**Adjustment of pressure to set the volume per atom of Zn2CdHg3O6 (P3m1)**

At what pressure does the volume per atom of Zn2CdHg3O6 (P3m1) equal 14.318 Å³ to within 0.080 Å³? This is determined by PBEsol calculations in CP2K 2026.2. Runs can be performed at 0, 3, 6, 9 and 12 GPa, and at no other setting.

At 0 GPa the calculation yields 15.240 Å³. The setting 3 GPa is chosen next, since the value so far is too high and pressure lowers the volume per atom. The calculation at 3 GPa gives 14.769 Å³. The linear estimate based on the last two runs is 5.9 GPa. At 6 GPa, the nearest setting available, the result is 14.353 Å³. With this result the target of 14.318 Å³ is reached within the tolerance, and the search stops.